The band gap of Sc2AlBiO6 (R3) depends on the biaxial strain in the (0001) plane. Which biaxial strain in the (0001) plane gives 3.79 eV, within 0.02 eV? HSEsol calculations in VASP are used to find out. Relaxation of the structures was done earlier, with PBEsol. Runs are available only at -2, -1, 0, +1 and +2 %.

The first run is at +2 %. It gives 3.70 eV. The first run used the setting at the end of the range, and its value was too low. Only settings on one side remain. The next run uses +1 % and gives 3.80 eV.

This is within the tolerance. The search ends. Interpolating between the runs gives about +1.10 % for exactly 3.79 eV.